## Matching a target band gap within crystals that contain oxygen

The question here is which of 13 crystals that contain oxygen has a band gap of 1.3 eV, within 0.2 eV. We calculate the band gap for one candidate at a time with LDA in ABINIT. The structures used here come from an earlier relaxation with r2SCAN+D3(BJ). Here are the candidates with their known mean atomic mass:

| candidate | mean atomic mass (u) |
|---|---|
| NiO2 (CdI2 type) | 30.2 |
| SnO (P4/nmm) | 67.4 |
| BaP2H4O4 (Ccce) | 24.3 |
| Si2H2O3 (R-3) | 15.2 |
| Mg2H2O3 (P-3m1) | 14.1 |
| SnO (Pmn2_1) | 67.4 |
| RuO4 (C2/c) | 33.0 |
| PtO2 (CdI2 type) | 75.7 |
| AuO2F6 (P-1) | 38.1 |
| SnPbO2 (P4mm) | 89.5 |
| PdO2 (CdI2 type) | 46.1 |
| BaO (P4/nmm) | 76.7 |
| CO2 (Cmce) | 14.7 |

The choice is guided by a trend seen in earlier results for crystals that contain oxygen: the ones with a higher mean atomic mass mostly have a smaller band gap.

1. First up is CO2, with a band gap of 6.4 eV.
2. To bring the value down, we choose a crystal with a higher mean atomic mass, namely PtO2 (75.7 u). The result is 1.2 eV.

This crystal meets the target of 1.3 eV within the tolerance, and the search ends.